We sought the pressure at which the density of Sc3Si2N3O4 (I-4m2) reaches 4.42 g/cm³, within 0.01 g/cm³, using r2SCAN calculations in VASP. Within this study, runs can be made at 0, 2.5, 5, 7.5 and 10 GPa and at no other setting.

Starting from 0 GPa, we obtain 4.34 g/cm³.

At this stage the result was too low. It is known that pressure raises the density, so 2.5 GPa was chosen next, giving 4.38 g/cm³.

A straight line through the last two runs reaches the target at about 5.0 GPa. The nearest available setting, 5 GPa, gives 4.42 g/cm³.

This lies within the tolerance, and the search for 4.42 g/cm³ ended after three runs.